## Dependence of the volume per atom of Ge8Te3Se2S3 (C2/m) on the pressure

This section determines the pressure that brings the volume per atom of Ge8Te3Se2S3 (C2/m) to 22.613 Å³, to within 0.100 Å³, using PBE as implemented in GPAW. Calculations are available only at the settings 0, 1.5, 3, 4.5 and 6 GPa.

The initial run is made at 0 GPa and gives 23.551 Å³. The value so far is too high. Since pressure lowers the volume per atom, the next run used 1.5 GPa, which gave 22.612 Å³. This is close enough to the target of 22.613 Å³, and the search stops.